### W (bcc): finding the uniaxial strain along z that gives the wanted pressure

The task: find the uniaxial strain along z at which W (bcc) has a pressure of −13.6 GPa, within 0.3 GPa. We use r2SCAN in the unnamed plane-wave code for each run. Pick from +0.76, +2.54, +5.02 and +5.38 %. Those are the only settings we can run.

At +5.38 %, the first run gives −14.6 GPa. The last value was too low. Since stretching a crystal lowers the pressure in it, the right move is toward +2.54 %. The result there is −7.5 GPa. Draw a straight line through the last two results. It hits the target near +4.98 %. We run at +5.02 %, the closest setting we have, and get −13.8 GPa. That falls within the tolerance. We are done after three runs.